Finding the pressure that gives Bi2TeO6 (Cmce) a set band gap

Task: find the pressure at which the band gap of Bi2TeO6 (Cmce) reaches 3.46 eV within 0.01 eV, using DD-r2SCANH calculations in VASP. The crystal structures were relaxed beforehand with r2SCAN. Runs are possible only at 0, 3, 6 and 9 GPa.

Start at 0 GPa, which gives 3.19 eV.

With the extreme setting the value is too low, which leaves settings on one side only. 6 GPa comes next and gives 3.37 eV.

A linear estimate puts the target at about 9.0 GPa, so 9 GPa is next and gives 3.45 eV.

The result is close enough to 3.46 eV, so the search is complete after three runs.